Here the task was to find, among 10 films that contain sulfur, a crystal with a minimum direct gap of 0.8 eV (tolerance 0.1 eV). We worked through them one by one with PBEsol calculations in Quantum ESPRESSO. Earlier calculations had already given us the mean nearest-neighbour distance of all the candidates. They are listed here.

| candidate | crystal structure | film | mean nearest-neighbour distance (Å) |
|---|---|---|---|
| Zn3Cd2S5(11-20) | R3m | 7.8 Å | 2.31 |
| MgS(110) | rock salt | 7.3 Å | 2.45 |
| ZnPbS2(11-20) | R3m | 3.9 Å | 2.36 |
| ZnS(110) | zinc blende | 7.6 Å | 2.26 |
| HgS(10-10) | P6_3mc | 3.6 Å | 2.35 |
| ZnCd2SeS2(010) | Imm2 | 18.2 Å | 2.40 |
| CdHgS2(11-20) | R3m | 4.1 Å | 2.45 |
| BaCSNCl(010) | P2_1/m | 6.9 Å | 1.96 |
| Zn2Cd3S5(010) | Cm | 4.0 Å | 2.33 |
| Sn2TeS(010) | Cm | 8.5 Å | 2.72 |

For films that contain sulfur, earlier results suggested that when the mean nearest-neighbour distance was larger, the minimum direct gap was mostly smaller. That steered the choice.

The search began with CdHgS2(11-20), at 1.6 eV.

The value was too high. Next came Sn2TeS(010), a crystal with a larger mean nearest-neighbour distance (2.72 Å), and it gave 0.7 eV.

That result met the target, and we were done after two runs.